The aim is the share of Ta replaced by Nb that brings the density of TaB2 (P6/mmm) to 12.59 g/cm³, within 0.30 g/cm³. Calculations with PET-OMAD-S in UPET answer this. Calculations are available only at 0, 33.3, 66.7 and 100 %.

A first run at 100 % gives 6.96 g/cm³. The first run used an extreme setting and gave a value below the target, so only settings on one side remain. The next is 66.7 %, which gives 8.77 g/cm³. The result moved toward the target without reaching it, so we continue to 33.3 %, which gives 10.59 g/cm³. Continuing in the same direction to 0 % gives 12.41 g/cm³, as the last step was not large enough. The target of 12.59 g/cm³ is thus met within tolerance, after four runs.